The aim here is a band gap of 2.261 eV for ZnO (rock salt), to within 0.090 eV, by adjusting the share of Zn replaced by Mg. Each trial is a calculation with PBEsol+D3(BJ) in SIESTA. Only the following settings can be computed: 0, 12.5, 62.5, 75 and 100 %.

The search opens at 0 %, with a result of 1.242 eV.

The first run already used a setting at one end of the available range, and its result came out too low. That leaves only settings on one side to try, so the next run uses 62.5 %. It gives 2.207 eV. This is close enough to the target of 2.261 eV, so the search stops after two runs.